To find the pressure at which CoNiRu2Si8 (R3m) has a lattice parameter c of 39.19 Å (within 0.02 Å), calculations were run with MACE-MPA-0 using MACE 0.3.16. Within this data set, results can only be looked up at 0, 4, 8 and 12 GPa.

The first setting tried is 0 GPa, and the result is 39.51 Å. So far the value is too high. It is known that pressure usually shortens the lattice parameters. This points to 4 GPa as the next setting, and the run there gives 39.35 Å. A linear estimate from the last two runs gives about 8.0 GPa. The next run is therefore at 8 GPa, the nearest available setting, and the result is 39.19 Å. Since this falls within the tolerance, the search is complete.